We have 12 crystals that contain carbon and want one whose band gap is 4.317 eV, plus or minus 0.200 eV. One candidate at a time, we calculate it with rVV10 in the unnamed code. So before starting, here is the mean nearest-neighbour distance of each candidate, as found in earlier calculations.

| candidate | structure | mean nearest-neighbour distance (Å) |
|---|---|---|
| H8C9S | P2_1/c | 1.199 |
| H4C5 | P2_1/c | 1.127 |
| Te2C | CdI2 type | 2.531 |
| H2C5S2BrN2 | P2_1/c | 1.360 |
| Se2C | R-3c | 1.714 |
| Te2C | Cmce | 1.935 |
| H3C4S2NO | P-1 | 1.305 |
| H3C4S | P2_1/c | 1.205 |
| CF4 | C2/c | 1.345 |
| AsH5C4SO4 | P-1 | 1.282 |
| Te2H3C4NO | P-1 | 1.379 |
| HC | Pbca | 1.090 |

The choice is guided by earlier results for crystals that contain carbon, in which a larger mean nearest-neighbour distance mostly came with a smaller band gap.

We start with Te2C (CdI2 type), and its band gap comes out at 0.000 eV. Since that's too low, we look for a smaller mean nearest-neighbour distance. For Se2C the mean nearest-neighbour distance is 1.714 Å, and the result is 1.823 eV. The result is below the target, so we pick a crystal with a smaller mean nearest-neighbour distance, namely H3C4S2NO at 1.305 Å, and get 1.029 eV. Against what the rule of thumb suggests, H3C4S2NO takes us further from the target, which shows the mean nearest-neighbour distance isn't the whole story. We're under the target, so the next candidate should have a smaller mean nearest-neighbour distance. HC has 1.090 Å, and it comes out at 4.196 eV. This is close enough to the target of 4.317 eV, so the search can stop with this crystal.